The task is to find the biaxial strain in the (0001) plane at which WMoN2 (P6_3/mmc) has a maximum zone-centre phonon frequency without LO shift of 600 cm⁻¹, within 2 cm⁻¹, using PET-OMat-S in UPET. The choice is limited to -1.5, -0.75, 0, +0.75 and +1.5 %, since runs are possible only there.

A first run at 0 % yields 582 cm⁻¹.

Too low, but a single run gives no direction. A second run at −1.5 % gives 601 cm⁻¹.

The search therefore ends, since the result is within the tolerance.

Between the runs, exactly 600 cm⁻¹ corresponds to about −1.421 %.